## Finding a crystal of a chosen transverse speed of sound among crystals with the spinel structure

Sought: which of 10 crystals with the spinel structure has a transverse speed of sound of 2.39 km/s, within 0.05 km/s. The transverse speed of sound is calculated with PBE in VASP 6.6.1, one candidate at a time.

Earlier calculations give the following values of volume per atom for the candidates.

```
candidate,volume per atom (Å³)
Lu2CdS4,24.507
Mg2PbO4,12.335
Al2CuO4,9.730
ZnIn2O4,13.255
Ga2CdO4,11.977
Al2CdTe4,30.084
MgIn2O4,13.241
Lu2HgS4,24.730
Lu2ZnS4,22.738
Cr2CdSe4,22.913
```

Among crystals with the spinel structure, a larger volume per atom has mostly gone with a lower transverse speed of sound in earlier results. The choice is guided by this.

The search starts with Al2CuO4, for which a transverse speed of sound of 3.09 km/s is obtained.

To bring the result down, Lu2ZnS4 is calculated next, with a larger volume per atom of 22.738 Å³. It gives 2.38 km/s.

This crystal is the one sought, and the search ends.